The aim is the biaxial strain in the (001) plane at which Sc4AlN5 (Immm) has a minimum direct gap of 1.75 eV (tolerance 0.01 eV). Runs were done with HSE03 in the unnamed code. Before these calculations, all crystal structures were relaxed with r2SCAN. The setting can only take the values 0, +1.5, +3 and +4.5 %.

I began at +3 % and got 1.73 eV. The value is below target. To find the direction, a second run at +4.5 % gives 1.75 eV. That is close enough to 1.75 eV to be within the tolerance, so no further runs are needed.